The biaxial strain in the (0001) plane at which the in-plane stress of Si4SnC5 (R3m) reaches −5.41 GPa within 0.50 GPa is sought. It is determined by SevenNet-l3i5 calculations with SevenNet 0.13.0. Runs are restricted to -1, -0.5, +0.5 and +1 %, and no other settings can be used.

A first run is made at +1 %, giving 4.73 GPa. It is known that more stretching needs more tensile stress. With the current value too high, +0.5 % was therefore chosen next, and 2.40 GPa was obtained. A straight line through the last two runs reaches the target at about −1.18 %. The nearest available setting is −1 %, which gives −5.11 GPa. With this, −5.41 GPa is matched within the tolerance after three runs, and the search is closed.

The table below gives every run described above, in the sequence in which the runs were carried out.

<table>
<tr><th>strain (%)</th><th>in-plane stress (GPa)</th></tr>
<tr><td>1</td><td>4.73</td></tr>
<tr><td>0.5</td><td>2.40</td></tr>
<tr><td>−1</td><td>−5.11</td></tr>
</table>